Using the unnamed code with rVV10, we search for the strain along [001] under uniaxial stress at which the volume per atom of Ge7SnSe7S (Pm) comes to 25.40 Å³ within 0.03 Å³. Runs can be carried out at -0.75, 0, +0.75 and +1.5 % but not in between or beyond these settings.

We start at −0.75 %, which gives 25.10 Å³.
So far the value is too low. Since stretching a crystal usually gives it more volume, the next run moves to the side that this points to, with 0 %, and gives 25.20 Å³.
From a linear estimate based on the last two runs, the target lies at about +1.50 %. Running at +1.5 %, the nearest available setting, yields 25.45 Å³.
Since the results at 0 % and +1.5 % bracket the target, the next run is at +0.75 %, in between. It yields 25.32 Å³.
This search finds no suitable setting. The closest result is 25.45 Å³, from +1.5 %, and it belongs to the neighbouring pair +0.75 % and +1.5 %, whose results lie on either side of the target of 25.40 Å³ without either being within the tolerance. A straight line between them reaches the target at roughly +1.21 %.